Searching among crystals of space group Amm2 that contain nitrogen for a chosen formation energy

The question here is which of 12 crystals of space group Amm2 that contain nitrogen has a formation energy of -0.305 eV/atom, to within 0.040 eV/atom. I calculated the formation energy of the candidates one after another with rev-vdW-DF2, using VASP 6.6.1. Table 1 lists the volume per atom of each candidate, taken from earlier calculations.

```
candidate	volume per atom (Å³)
AlB2N3	10.135
Al2B4SbN5	12.596
B2SbN3	10.700
Ga2BN3	11.901
AlB7N8	9.343
InB2N3	10.787
CoNiN2Cl2	13.912
MgNiN2Cl2	15.703
ScB2N3	9.403
BSbN2	12.716
Al3B3SbN5	12.589
GaB2N3	10.305
```

Within crystals of space group Amm2 that contain nitrogen, earlier calculations show that the formation energy mostly rises together with the volume per atom, such that a larger volume per atom means a higher formation energy. The search followed this trend.

The search opened with ScB2N3, which yielded -0.990 eV/atom. Since the result is below the target, the next candidate was Al3B3SbN5, with a larger volume per atom of 12.589 Å³. This gave -0.408 eV/atom. A linear estimate from the last two results places the target near a volume per atom of 13.153 Å³. The nearest remaining candidate is BSbN2, with 12.716 Å³, which gave -0.302 eV/atom. This crystal is therefore the one I was looking for.